Task: among 9 crystals of space group P-6m2, locate one whose volume per atom lies within 0.10 Å³ of 20.27 Å³. Each candidate gets its own rev-vdW-DF2 calculation in VASP 6.6.1.

The table below gives the mean atomic mass, known in advance, for each candidate.

```
candidate  mean atomic mass (u)
VReSe4                     92.2
VWSe2S2                    76.1
B4PN3                      14.5
NbReTe4                   131.6
NbReS4                     67.9
Mn2PBr                     55.2
VWSe4                      91.8
TiWTe2S2                   91.8
NbReSe4                    99.2
```

Earlier results for crystals of space group P-6m2 show that those with a higher mean atomic mass mostly have a larger volume per atom. This guides the choice of candidates.

First candidate: NbReS4. Its volume per atom comes out at 18.36 Å³.

We need a higher value and turn to VWSe4, with a higher mean atomic mass of 91.8 u. It returns 20.32 Å³.

That settles it. This crystal is the one sought, found after two runs.